Adjusting share of Ge replaced by Pb to reach a target lattice parameter a in GeSe (single layer)

For GeSe (single layer), we look for the share of Ge replaced by Pb that gives a lattice parameter a of 4.293 Å within 0.020 Å. The lattice parameter a is calculated with PBE, using GPAW. For this question, the set of allowed settings is fixed: 0, 25, 62.5, 75 and 100 %.

At 62.5 %, the first run gives 4.236 Å.
Too low. A single run does not say which way to change the setting, so the next run is at 75 %. It gives 4.297 Å.
The value is close enough to the target of 4.293 Å, so no further run is needed.
Exactly 4.293 Å would lie at about 74.2 %, by interpolation between the runs.